We search for the strain along [11-20] under uniaxial stress that brings the volume per atom of KYS2 (R-3m) to 25.88 Å³, within 0.01 Å³, using r2SCAN calculations in VASP. Results can be obtained for 0, +0.5, +1 and +1.5 %, but not for intermediate or other settings.

A first run at +0.5 % gives 25.94 Å³.

The result so far is too high. The search continues on the side indicated by the fact that stretching a crystal usually gives it more volume, with 0 % giving 25.88 Å³.

This lies within the tolerance, and the search is complete.